There are 10 candidates, all of them crystals that contain oxygen. We want one with a band gap of 3.97 eV, accurate to 0.10 eV. The calculations use PBE0@PBE, run in GPAW. The crystal structures were relaxed beforehand with PBE.

The table below gives the known mean atomic mass of every candidate.

```
candidate   structure  mean atomic mass (u)
AlGaIn2O6       P-6m2                  42.2
SiO2         P4_2/mnm                  20.0
ZrO2           P2_1/c                  41.1
SrSnO2            R3m                  59.6
Li2TaNbO6         R-3                  38.4
Mg3Zn2CdO6         Cm                  34.3
MgZn3O4         Pm-3m                  35.6
SnPbO3           Amm2                  74.8
Zn2GeSnO6          R3                  41.8
Ag2PbO2          C2/c                  91.0
```

Among crystals that contain oxygen, a higher mean atomic mass mostly goes with a smaller band gap. This is known from earlier results. It helps us choose the next candidate. The search begins with ZrO2, which gives 6.34 eV. We are above the target. We therefore move to a higher mean atomic mass. The candidate SnPbO3 has 74.8 u and gives 2.77 eV. We draw a straight line through the last two results. It reaches the target near a mean atomic mass of 63.5 u. The closest candidate left is SrSnO2 (59.6 u), which gives 3.36 eV. A linear estimate from the last two results suggests a mean atomic mass of about 43.9 u. Among those left, AlGaIn2O6 is nearest, at 42.2 u. Its result is 3.88 eV. That completes the search. The answer is AlGaIn2O6, at 3.88 eV, after four runs.